Strain along [010] under uniaxial stress as a means to set the volume per atom of Fe4Ni3Pt (Cmmm)

For Fe4Ni3Pt (Cmmm), the volume per atom is to reach 12.01 Å³, within 0.01 Å³. The strain along [010] under uniaxial stress needed for this is found with PBE calculations in the unnamed plane-wave code. Runs are available only at -1, 0, +1 and +2 %.

Starting at 0 %, the value is 12.05 Å³. The result so far is too high. Since stretching a crystal usually gives it more volume, the next setting is -1 %. It gives 12.01 Å³. This lies close enough to the target of 12.01 Å³. The search stops after two runs.